At which strain along [001] under uniaxial stress does the density of Ba3HfTi2O9 (P4/mmm) come to 6.695 g/cm³, within 0.005 g/cm³? I used MACE-MPA-0 calculations in MACE to find out. I can only run the calculation at the following settings: -1, 0, +1 and +2 %.

At +2 %, the first run gives 6.633 g/cm³. So far the value is too low. Since stretching a crystal usually lowers its density, I moved to 0 %, which gives 6.696 g/cm³. That result lies close enough to the target of 6.695 g/cm³, and the search stops after two runs.